### Finding a crystal with the right transverse speed of sound among crystals that contain antimony

Among 10 crystals that contain antimony, we are looking for one with a transverse speed of sound of 2.17 km/s, within 0.04 km/s. We compute the transverse speed of sound for one crystal after another, using PET-OMat-S in UPET 0.3.1. From earlier calculations, we already know the mean nearest-neighbour distance of each candidate:

```
candidate,mean nearest-neighbour distance (Å)
Al3Ga3Sb4As2 (Cm),2.562
Ga3In3SbP5 (Pm),2.474
KSbN2O8 (R-3),1.557
IrSb3 (Im-3),2.655
Al4SbAs2P (Cmmm),2.605
Al3Ga2Sb4P (R3m),2.593
AlIn2SbP2 (Imm2),2.556
Ga8SbP7 (Cm),2.394
Mg3Cu3Sb4 (P-43m),2.692
In4SbAs2P (R3m),2.670
```

To choose the next candidate, we lean on earlier results for crystals that contain antimony, which show that those with a larger mean nearest-neighbour distance mostly have a lower transverse speed of sound. Our first choice is Mg3Cu3Sb4, and we get 1.22 km/s. This is below the target. The next crystal is Ga8SbP7, whose mean nearest-neighbour distance of 2.394 Å is smaller. It gives 3.19 km/s. Linearly, the last two results point to a mean nearest-neighbour distance near 2.548 Å. The closest candidate still open is AlIn2SbP2 at 2.556 Å, which gives 2.54 km/s. A straight line through the last two results puts the target at a mean nearest-neighbour distance of about 2.648 Å. Of the crystals left, IrSb3 comes closest with 2.655 Å, and it gives 2.47 km/s. Too high. In4SbAs2P, whose mean nearest-neighbour distance is 2.670 Å, is larger in mean nearest-neighbour distance and gives 2.08 km/s. Let's take stock after five runs. Going by the results so far and the rule we used to steer the search, the crystal we want should have a mean nearest-neighbour distance between 2.655 Å and 2.670 Å. None of the candidates we haven't tried yet falls in that window, so the search ends here without a match. The closest we got was In4SbAs2P, at 2.08 km/s.